Aim: find the pressure at which the mean nearest-neighbour distance of CdCu2SnO4 (P-3m1) reaches 1.879 Å, within 0.003 Å. Calculations with PBEsol in the unnamed code answer this. Runs are possible only at 0, 5, 10, 15 and 20 GPa.

Run 1 is at 0 GPa. It gives 1.894 Å.

Result so far: too high. From physics, pressure usually brings the atoms closer together. The search therefore continues with 5 GPa, which gives 1.878 Å. The target 1.879 Å is met within the tolerance. The search ends here.